This entry searches 12 crystals of space group Pmm2 that contain nickel for a Debye temperature of 497.5 K, within 6.0 K. Each candidate is calculated in turn with MACE-MPA-0 in MACE. The table lists the volume per atom of each candidate, taken from earlier calculations.

```
candidate    volume per atom (Å³)
FeNi2Pt                      12.5
Co6NiRu                      11.3
Al4Ni2PtIr                   13.2
Al4Ni2CuIr                   12.7
Fe2CoNi                      11.5
Co6NiRh                      11.4
CoNiPd2                      13.4
Mn2FeCo3Ni6                  11.3
FeCo2Ni4Au                   12.0
ZnCdFeNi                     14.5
Co2Ni6Pd3Pt                  12.6
FeNi6Pt                      11.7
```

Earlier data on crystals of space group Pmm2 that contain nickel link the volume per atom to the Debye temperature. A larger volume per atom there mostly means a lower Debye temperature. This directs the search.

Al4Ni2PtIr is calculated first. It gives 330.6 K.

The result is below the target. The next candidate should have a smaller volume per atom. Mn2FeCo3Ni6, at 11.3 Å³, gives 498.4 K.

That is close enough to 497.5 K. This crystal is the one looked for.